**Finding the pressure that gives Si5Ge (P2/m) a chosen lattice parameter b**

For Si5Ge (P2/m), the lattice parameter b depends on the pressure. We look for the setting that gives 3.8424 Å, within 0.0020 Å, using Tersoff in LAMMPS 22 Jul 2025. Only a fixed set of settings can be run: 0, 1, 2 and 3 GPa.

At 0 GPa, the starting point, the value comes out as 3.8685 Å.
Here the result is too high. Since pressure usually shortens the lattice parameters, we can tell where to look rather than guess. The next run uses 2 GPa, and it yields 3.8424 Å.
That is close enough to 3.8424 Å, and we can stop here.